**The pressure at which Lu2AlAuSe5 (P3m1) reaches the wanted lattice parameter a**

In this part we want to find the pressure at which the lattice parameter a of Lu2AlAuSe5 (P3m1) reaches 3.9220 Å, within 0.0020 Å. To answer this we ran calculations with rev-vdW-DF2 in VASP. The calculations could be done at 0, 0.5, 1 and 2 GPa only.

The first run, at 0 GPa, gives 3.9636 Å.

Our current value is too high. From physics we expect that pressure usually shortens the lattice parameters. Following that, we chose 1 GPa, and it gave 3.9418 Å.

Following a straight line through the two latest points, the target should be at roughly 1.91 GPa. At 2 GPa, the closest setting available, we get 3.9217 Å.

That lies within the tolerance of the target, so no more runs are needed.